Which of 10 films that contain oxygen has an ionisation energy of 6.844 eV, within 0.060 eV? The ionisation energy is calculated with vdW-DF-C09 in SIESTA 5.4.2, one candidate at a time. Structural relaxation had been done earlier, with PBEsol. The table below collects the band gap of the candidates, as found in earlier calculations.

```
candidate	crystal structure	film	band gap (eV)
Mg2Si2SO5(100)	–	12 Å, S at the surface	2.5
TaNbO5(010)	Cm	9.6 Å	2.0
LiTaO3(11-20)	R3c	10.3 Å	3.4
TiO2(001)	I4_1/amd	4.8 Å	1.8
Mg3ZnO4(11-20)	R-3m	7.5 Å	1.4
Mg2ZnO3(001)	C2/m	17.0 Å	2.2
AlInCu2O4(010)	C2/m	7.6 Å	0.3
SrZnO2(001)	Pnma	11.3 Å	2.0
Cu2O(111)	Pn-3m	7.3 Å	0.7
Bi4PClO4(010)	C2/m	7.7 Å	1.0
```

The search is guided by earlier results for films that contain oxygen, in which those with a larger band gap mostly also have a higher ionisation energy.

The first result is that of Cu2O(111): 5.056 eV.

The result lies below the target. The next candidate therefore has a larger band gap: Mg2ZnO3(001), at 2.2 eV, which gives 5.523 eV.

This is below the target, and LiTaO3(11-20) is chosen next for its larger band gap of 3.4 eV. It yields 6.836 eV.

The search ends here, as this crystal is the one that was looked for.